Using VASP with PBEsol, a series of runs for Cr3Si (Pm-3n) was made to locate the shear strain between [110] and [001] that gives a mean nearest-neighbour distance of 2.286 Å to within 0.001 Å. Only the settings 0, +2.25, +4.5 and +6.75 % were accessible in the calculations.

The search begins at 0 %, where the result is 2.298 Å. At the outermost setting the value already exceeded the target, which leaves settings on one side only. Of these, +2.25 % is run next, with a result of 2.294 Å. From a straight line through the two most recent results, the target should be met at roughly +6.8 %. At +6.75 %, the nearest available setting, the result is 2.286 Å. That is close enough to 2.286 Å, and the search concludes after three runs.